Among 10 crystals that contain gallium, the workflow seeks one with a density within 0.400 g/cm³ of 14.567 g/cm³, calculating the density with PBEsol in VASP for one candidate at a time.

Known mean atomic mass for all candidates:

```
candidate    structure  mean atomic mass (u)
Hf3ZnGa3Co2        P-6                103.10
Ta6AlGa           Pm-3                147.80
TiGa            P4/mmm                 58.80
GaGePbH           P3m1                 87.64
GaInSbN         Pmn2_1                 80.08
GaCuHg2Se3S         Cm                100.43
V6GaGe            Pm-3                 56.00
Ga4SbAs2P3         R3m                 64.34
GaPt3           I4/mcm                163.74
CaScGaN2           R3m                 36.55
```

Among crystals that contain gallium, earlier results show that a higher mean atomic mass mostly goes with a higher density. This guides the choice of candidates.

1. First, Hf3ZnGa3Co2 is calculated. Its density is 11.239 g/cm³.
2. This is too low, so the next candidate has a higher mean atomic mass: Ta6AlGa, with 147.80 u. It gives 14.450 g/cm³.

The crystal therefore meets the target 14.567 g/cm³, which completes the search.